**Looking through crystals that contain potassium for a suitable band gap**

The question here is which of 13 crystals that contain potassium has a band gap of 8.086 eV, within 0.200 eV. The band gap is calculated one candidate at a time with HSE06 in VASP. Before these calculations, the crystal structures were relaxed with r2SCAN, which is another method.

The table below lists the known mean atomic mass for each of the candidates.

```
candidate         structure  mean atomic mass (u)
KZnBi                P4/nmm                 104.5
KCuP               P6_3/mmc                  44.5
KBe2BO3F2              R-3c                  17.1
KAs4IO6              P6/mmm                  46.8
KPtF3      cubic perovskite                  58.2
K2SnBr6               Fm-3m                  75.1
KMnAgCl6               P312                  46.1
K2TaNbO6                 Cm                  44.8
K5AgSe3               P-62m                  60.0
KNa3Te2O6               P-3                  38.3
KScHf2O6               Pmm2                  53.7
KLaTiO4              P4/nmm                  41.4
K3AsS4                I-42m                  40.1
```

For crystals that contain potassium, previous calculations suggest that a higher mean atomic mass usually goes together with a smaller value of the band gap. The search made use of this trend.

1. Starting with K5AgSe3, the band gap comes out as 1.904 eV.
2. This is too low, so the next candidate has a lower mean atomic mass: KBe2BO3F2, with 17.1 u. It gives 8.187 eV.

With this value inside the tolerance, this crystal is the one that was looked for.